**BiI (C2/m): finding the biaxial strain in the (001) plane that gives the wanted volume per atom**

This entry records a search over biaxial strain in the (001) plane for BiI (C2/m). The target is a volume per atom of 40.16 Å³, within 0.10 Å³, and each run is a PBE+D3(BJ) calculation in GPAW 26.7.0. The available runs cover 0, +1.5, +3 and +4.5 % and nothing in between.

Starting at 0 %, I obtain 39.40 Å³.

With the value too low, I used what is known from physics: stretching a crystal usually gives it more volume. That pointed me to +1.5 %, and the run gave 40.19 Å³. That is within the tolerance, so I ended the search here after two runs.